Screening of crystals of space group Cm by density

The aim is to find, among 10 crystals of space group Cm, one with a density of 12.73 g/cm³ within 0.40 g/cm³. Candidates are calculated one after the other with PET-OMAD-S in UPET 0.3.1. The following table lists the mean atomic mass of each candidate, which is already available.

```
candidate      mean atomic mass (u)
HfCu                          121.0
Si7GeC2                        29.3
ScAl2N3                        23.5
AlInAs2                        72.9
ZrHf3Pb8                      190.4
Ge3Sn3Te3SeS2                  91.7
Nb2SbPS2                       67.1
AlIn3SbAsP2                    78.8
ZnCd2Te2S                      96.2
Al3GaP4                        34.3
```

The choice is guided by earlier results for crystals of space group Cm, in which a higher mean atomic mass mostly coincides with a higher density. We start with Ge3Sn3Te3SeS2, which gives 5.95 g/cm³. This lies below the target. With its higher mean atomic mass of 190.4 u, ZrHf3Pb8 is calculated next and gives 12.87 g/cm³. This crystal meets the target of 12.73 g/cm³ within the tolerance, and the search stops.